For LaCeCo2Si2 (P4mm), the mean nearest-neighbour distance depends on the biaxial strain in the (001) plane. We look for the setting that gives 2.5303 Å, within 0.0008 Å, using PBEsol in VASP 6.6.1. Not every setting can be computed. The runs are limited to -1, -0.5, 0, +0.5 and +1 %.

A first calculation at 0 % gives 2.5221 Å. Here the result is too low. Since stretching a crystal usually moves its atoms apart, we can tell where to look rather than guess. The next run uses +0.5 %, and it yields 2.5268 Å. A linear estimate from the last two runs puts the target at about +0.87 %. The closest setting we can use is +1 %, and it gives 2.5307 Å. We are now within the tolerance, and the search is complete.